## Finding the share of Sn replaced by Al that gives GeSn (zinc blende) a set lattice parameter a

At which share of Sn replaced by Al does the lattice parameter a of GeSn (zinc blende) reach 6.13 Å, within 0.01 Å? PBE+D3(BJ) calculations in CP2K answer this. Only 0, 6.25, 12.5 and 25 % are available as settings for the runs.

We start at 12.5 % and obtain 6.10 Å. The result is below the target, and the direction to move is not yet known. A run at 0 % gives 6.16 Å. A linear estimate based on the last two runs gives about 6.2 %. The closest setting available is 6.25 %, with 6.13 Å. The result is close enough to 6.13 Å, and the search ends here.